The aim is a volume per atom of 8.56 Å³ for Ni4B3 (C2/c), within 0.02 Å³. The biaxial strain in the (100) plane required is searched for with PBE in VASP. Calculations are available for -2, -1, 0, +1 and +2 % only.

The first calculation, at +2 %, results in 8.77 Å³.

So far the value is too high. 0 % is tried next, since stretching a crystal usually gives it more volume. It gives 8.55 Å³. This is within the tolerance, and the search is ended.